## Which of the crystals of four elements has the wanted mean nearest-neighbour distance

Among 11 crystals of four elements, we search for a mean nearest-neighbour distance of 2.3158 Å, with a tolerance of 0.0200 Å. The mean nearest-neighbour distance is calculated for one candidate after another, with optB88-vdW in VASP 6.6.1. The following table lists the mean atomic mass of the candidates, which is already known.

```
candidate             mean atomic mass (u)
ScV2BrN2 (P-6m2)                     42.46
PdPt3Si3Ge (Pm)                     106.07
In4SeC2S (I-4)                       74.29
Ti3CoPd2Ge3 (Amm2)                   70.36
NiPd2PtGe4 (Pm)                      94.64
CuAgRhIr (P3m1)                     116.64
Al4SeC2S (I-4)                       30.37
AlAgSeS (I2_12_12_1)                 61.47
WMoSi3Ge (P4mm)                      72.78
GeBiSbTe4 (I-4m2)                   130.54
BeAg2SnS4 (I-4)                      58.96
```

Among crystals of four elements, a higher mean atomic mass mostly goes with a larger mean nearest-neighbour distance. This is known from earlier results. It guided my choice.

1. The search begins with CuAgRhIr. Its mean nearest-neighbour distance is 2.6822 Å.
2. Since the result is too high, we look for a lower mean atomic mass. In4SeC2S has 74.29 u. Its result is 2.3222 Å.

It meets the target within the tolerance. The search needed two runs to find this crystal.